Finding the biaxial strain in the (0001) plane that gives MoTeSe (P-6m2) the wanted maximum zone-centre phonon frequency without LO shift

At which biaxial strain in the (0001) plane does the maximum zone-centre phonon frequency without LO shift of MoTeSe (P-6m2) reach 319.98 cm⁻¹, within 0.80 cm⁻¹? We answered this with calculations using rev-vdW-DF2 in VASP. Calculations are available only at 0, +1.2, +2.4 and +3.6 %, so the answer is limited to these settings.

At +3.6 %, the starting point, the result is 314.38 cm⁻¹. With the first run at an extreme setting giving too low a value, there was only one way to go, and +2.4 % was run next, giving 319.96 cm⁻¹. The target, 319.98 cm⁻¹, is thus reached within the tolerance after two runs, and the search ends.